### Determination of the strain along [0001] under uniaxial stress at which MgBe2N2 (P-3m1) attains a specified volume per atom

The aim is a volume per atom of 7.61 Å³ (tolerance 0.01 Å³) for MgBe2N2 (P-3m1), to be reached by adjusting the strain along [0001] under uniaxial stress. All runs are carried out with VASP 6.6.1 at the PBEsol level. Runs are limited to the following settings: -1, -0.5, 0, +0.5 and +1 %.

Starting at -1 %, the calculation yields 7.53 Å³.

So far the value is too low. It is known that stretching a crystal usually gives it more volume, and the search is therefore moved to 0 %, where 7.58 Å³ results.

A straight line through the last two runs reaches the target at about +0.60 %. The nearest available setting, +0.5 %, gives 7.61 Å³.

The tolerance is met, and no further runs are needed. In all, three runs were made.

A complete record of the runs, arranged in the order of execution, is given in the table below.

<table>
<tr><th>strain (%)</th><th>volume per atom (Å³)</th></tr>
<tr><td>-1</td><td>7.53</td></tr>
<tr><td>0</td><td>7.58</td></tr>
<tr><td>0.5</td><td>7.61</td></tr>
</table>